The question here is what strain along [0001] under uniaxial stress brings the density of AlCu2Ag2 (R3m) to 8.494 g/cm³, to within 0.006 g/cm³. Calculations with PBEsol in VASP 6.6.1 answer it. Calculations were possible at 0, +1.2, +2.4 and +3.6 %, and at no other settings.

Run 1 at 0 % comes out at 8.532 g/cm³.

Stretching a crystal usually lowers its density. Given that the value is too high, +2.4 % is the sensible next setting, and it gives 8.454 g/cm³.

The last two runs, joined by a straight line, hit the target at roughly +1.2 %. +1.2 % is the nearest setting I can use, and it gives 8.495 g/cm³.

Good enough. The search ends here, after three runs in total.